# Locating the shear strain between [1-100] and [11-20] at which Cd5Te3Se2 (R3m) attains a required band gap

We sought the shear strain between [1-100] and [11-20] at which the band gap of Cd5Te3Se2 (R3m) reaches 0.583 eV, within 0.006 eV, using r2SCAN calculations in VASP 6.6.1. The atomic positions and cell parameters used were those obtained from a previous PBE relaxation. Runs are available at 0, +1.12, +2.25 and +3.38 % and at no other settings.

The initial setting of 0 % results in 0.624 eV.

Since the first run was made at an extreme setting and the value obtained was too high, the remaining settings all lie on one side. Of these, +1.12 % is the next, and it gives 0.598 eV.

A straight line through the last two runs reaches the target at about +1.8 %. The nearest available setting is +2.25 %, which gives 0.570 eV.

Neither +1.12 % nor +2.25 %, which are neighbours among the available settings, gives a result within the tolerance, although the target of 0.583 eV lies between the two. The closer is +2.25 %, at 0.570 eV. A straight-line estimate between the two results places the target at approximately +1.7 %.